Here we search 12 crystals of the Cu3Au type for one with a minimum optical phonon frequency of 162.22 cm⁻¹, accepting a deviation of 4.00 cm⁻¹. The calculations, made one candidate at a time, use SevenNet-l3i5 in SevenNet. The following table gives the mean nearest-neighbour distance for every candidate. These values were obtained in earlier calculations.

```
candidate,mean nearest-neighbour distance (Å)
HfCo3,2.636
Pd3Ru,2.768
Ni3Si,2.473
YPt3,2.920
Cu3Au,2.668
Fe3Sb,2.682
ZnCd3,3.091
VPd3,2.762
GaFe3,2.583
ZnNi3,2.524
ZnAu3,2.899
FePd3,2.756
```

To choose among the candidates, we can draw on earlier results for crystals of the Cu3Au type. In these, crystals with a larger mean nearest-neighbour distance mostly have a lower minimum optical phonon frequency. A first calculation is made for HfCo3. The result is 80.12 cm⁻¹. Because this is too low, the next run is for Ni3Si, a crystal with a smaller mean nearest-neighbour distance (2.473 Å). It yields 160.81 cm⁻¹. This is the crystal we were looking for, and the search ends here after two runs.